A crystal with a target electron affinity among films with (010) faces

I looked for a crystal among 10 films with (010) faces with an electron affinity of 4.0 eV within 0.1 eV, calculating one candidate at a time with PBE in ABINIT. For each candidate, the band gap is known from previous calculations:

| candidate | crystal structure | film | band gap (eV) |
|---|---|---|---|
| RbAlO2(010) | Pna2_1 | 4.0 Å | 2.183 |
| ZrO2(010) | P2_1/c | 5.2 Å | 2.149 |
| Ga3SbP2(010) | Imm2 | 18.2 Å | 0.510 |
| Ta2O5(010) | Pmmn | 6.6 Å | 1.962 |
| AlGaIn2N4(010) | Cm | 6.7 Å | 1.043 |
| Sc2AlIn2N5(010) | Imm2 | 9.1 Å | 1.270 |
| CaH2(010) | Pnma | 7.1 Å | 3.158 |
| Si2GeN4(010) | P2_1/m | 4.5 Å | 0.622 |
| Sc2GeTe3Se(010) | Imm2 | 8.8 Å | 0.536 |
| Ba2Sn(010) | Pnma | 11.4 Å | 0.192 |

The choice of candidates rests on earlier results for films with (010) faces: those with a larger band gap mostly have a smaller electron affinity.

Ta2O5(010) comes first. The calculation gives 3.7 eV. Too low. I moved to a smaller band gap with Sc2AlIn2N5(010) (1.270 eV), which gives 2.8 eV. Contrary to expectation from band gap, the result for Sc2AlIn2N5(010) lies further from the target. The search continues with another candidate. Since the value is too low, the next choice is Ga3SbP2(010), whose band gap is smaller at 0.510 eV. The result is 4.0 eV. Ga3SbP2(010) gives 4.0 eV, which meets the target. The search took three runs.